**The pressure required for a chosen mean nearest-neighbour distance in Sr2ZrPbO6 (P4/mmm)**

We wish to determine the pressure for which Sr2ZrPbO6 (P4/mmm) has a mean nearest-neighbour distance of 2.231 Å, allowing a tolerance of 0.001 Å. Each trial is a calculation with PBEsol, carried out in VASP. Only the settings 0, 1.5, 3 and 4.5 GPa may be used for runs. Intermediate values are not accessible.

The first run, at 0 GPa, gives 2.246 Å. As the value found so far is too high and pressure usually brings the atoms closer together, the search continues with 3 GPa. The result at this setting is 2.232 Å. The result is within the tolerance, so the target of 2.231 Å is met and no further runs are needed.